Tuning the volume per atom of NiPtGe2 (Pmn2_1) by biaxial strain in the (001) plane

At which biaxial strain in the (001) plane does the volume per atom of NiPtGe2 (Pmn2_1) reach 15.109 Å³, within 0.010 Å³? I answer this question with calculations using r2SCAN in VASP. Calculations are available only at the following settings: -1, -0.5, 0, +0.5 and +1 %.

The first run, at 0 %, gives 14.985 Å³.

The value so far is too low. Since stretching a crystal usually gives it more volume, I move to +0.5 %, which gives 15.045 Å³.

A straight line through the last two runs reaches the target at about +1.03 %. The nearest available setting is +1 %, and there I obtain 15.108 Å³.

The result falls within the tolerance, and three runs were enough to reach it.